Among 11 films that contain sodium, one with an ionisation energy of 2.97 eV, within 0.20 eV, is sought. Each candidate gets its own LDA calculation in Quantum ESPRESSO 7.5. These calculations use structures previously relaxed with PBEsol. Earlier calculations give the band gap of every candidate:

| candidate | crystal structure | film | band gap (eV) |
|---|---|---|---|
| NaSbTeSe(11-20) | R3m | 10.6 Å | 0.776 |
| NaSi2N3(110) | Cmc2_1 | 14.3 Å | 3.188 |
| NaAgH2F4(010) | C2/m | 8.8 Å | 2.506 |
| NaHO(010) | P2_1/m | 10.1 Å | 2.563 |
| NaAsF6(001) | – | 8 Å, F at the surface | 5.069 |
| NaAsBrF5(001) | – | 8 Å, Br at the surface | 2.736 |
| NaGaTe2(101) | I4/mcm | 15.5 Å | 0.584 |
| NaBr(001) | rock salt | 11.9 Å | 4.019 |
| NaYSO(11-20) | P3m1 | 6.4 Å | 2.499 |
| Na3Sb(0001) | P6_3/mmc | 9.5 Å | 0.529 |
| Na2O(111) | antifluorite | 16.0 Å | 1.706 |

The choice follows earlier results for films that contain sodium: those with a larger band gap mostly have a higher ionisation energy as well.

Starting with NaAgH2F4(010): 6.08 eV. Since the value is too high, Na3Sb(0001) is tried next for its smaller band gap of 0.529 eV. It gives 3.03 eV. Close enough to 2.97 eV, so this crystal is the one looked for.